Locating a prescribed volume per atom among crystals that contain strontium

A search was undertaken among 12 crystals that contain strontium for a volume per atom of 12.6 Å³, within 0.7 Å³. Candidates are treated individually, with PBEsol in the unnamed plane-wave code.

The table below gives the known mean atomic mass for every candidate.

| candidate | mean atomic mass (u) |
|---|---|
| SrBi3 (Cu3Au type) | 179 |
| SrLi2SnS4 (I-42m) | 44 |
| SrSnSe3 (cubic perovskite) | 89 |
| SrO (Amm2) | 52 |
| SrGeO3 (P-62m) | 42 |
| SrO (P6_3/mmc) | 52 |
| Sr2MgMoO6 (I4/m) | 39 |
| SrCoO3 (cubic perovskite) | 39 |
| SrHfN2 (R-3m) | 74 |
| SrPd3O4 (Pm-3n) | 59 |
| SrFe3 (P4mm) | 64 |
| SrF2 (fluorite) | 42 |

Earlier results for crystals that contain strontium show that those with a higher mean atomic mass mostly have a larger volume per atom, and this guides the choice of candidates. The first candidate is SrBi3, whose volume per atom comes out as 31.0 Å³. The last result is too high, so a crystal with a lower mean atomic mass was taken next: SrFe3, with a mean atomic mass of 64 u. It gave 16.0 Å³. As the value is too high, the search moved to a lower mean atomic mass, taking SrLi2SnS4 (44 u). The outcome was 21.6 Å³. Against expectation, the value for SrLi2SnS4 lies further from the target, so the mean atomic mass cannot account for everything. The search is continued nonetheless. Since the value exceeds the target, the next candidate was chosen with a lower mean atomic mass. This is Sr2MgMoO6, at 39 u, and the result was 12.2 Å³. This identifies the crystal sought, and no further candidates need to be examined.